Finding the strain along [110] under uniaxial stress that gives Si (I4_1/amd) the wanted volume per atom

The question is simple to state: what strain along [110] under uniaxial stress gives Si (I4_1/amd) a volume per atom of 14.954 Å³, to within 0.020 Å³? Calculations with PET-OMAD-S in UPET 0.3.1 provide the answer. I can only run the calculation at the following settings: -2.4, -1.2, 0, +1.2 and +2.4 %.

My first run is at 0 %. The result is 15.044 Å³. My result is too high at this point. Since stretching a crystal usually gives it more volume, the next setting should be -1.2 %. It gives 14.964 Å³. The result is close enough to the target, so I end the search after two runs.